## Matching a required minimum direct gap within crystals that contain silicon

Candidates: 11 crystals that contain silicon. The minimum direct gap of each is calculated in turn with TM in VASP 6.6.1 until one reaches 5.19 eV within 0.20 eV.

For each candidate, mean nearest-neighbour distance is already available from earlier calculations:

| candidate | mean nearest-neighbour distance (Å) |
|---|---|
| SiC (wurtzite) | 1.878 |
| LuSiO (R-3m) | 2.263 |
| ScSiO (R-3m) | 2.198 |
| Hf2SiSnO8 (Immm) | 1.908 |
| Si2N2O (Cmc2_1) | 1.670 |
| TiSi3O8 (Cmmm) | 1.797 |
| GeSiO3 (cubic perovskite) | 1.937 |
| Li2SiTe3 (Imm2) | 2.558 |
| SiGe3 (P3m1) | 2.401 |
| AlSiCN (P3m1) | 1.845 |
| SiGe2SnO8 (Immm) | 1.853 |

Among crystals that contain silicon, mean nearest-neighbour distance and minimum direct gap mostly move in opposite directions in earlier results: a larger mean nearest-neighbour distance goes with a smaller minimum direct gap. The search uses this.

SiC is calculated first. Its minimum direct gap is 3.96 eV. To raise the value, a crystal with a smaller mean nearest-neighbour distance is taken: Si2N2O, at 1.670 Å. Its result is 5.08 eV. This crystal is the one sought. The search is complete.